**Search for a given maximum zone-centre phonon frequency without LO shift among crystals of space group Immm**

For 13 crystals of space group Immm, the maximum zone-centre phonon frequency without LO shift is calculated successively with r2SCAN in the unnamed code until one is found with a value of 211 cm⁻¹, within 20 cm⁻¹.

The candidates and their known values of the mean atomic mass are presented in the following table.

```
candidate  mean atomic mass (u)
Sc3In2N5                     43
Mg2SnS3                      44
SnPb2S3                     105
Ir3WO8                       74
Sc2InN3                      41
Na3Ag2Cl5                    46
PtRh2                       134
Ti3WO8                       38
VNi2                         56
MoB4                         28
NbMo3                        95
VMo3                         85
TiSi2                        35
```

The choice of candidates rests on earlier findings for crystals of space group Immm, according to which their mean atomic masses and maximum zone-centre phonon frequencies without LO shift mostly vary in opposite directions.

Starting with TiSi2, the calculated maximum zone-centre phonon frequency without LO shift amounts to 325 cm⁻¹.

As the result is too high, Na3Ag2Cl5 is chosen next, its mean atomic mass of 46 u being higher. It produces 221 cm⁻¹.

This crystal is therefore the one sought, and the search concludes.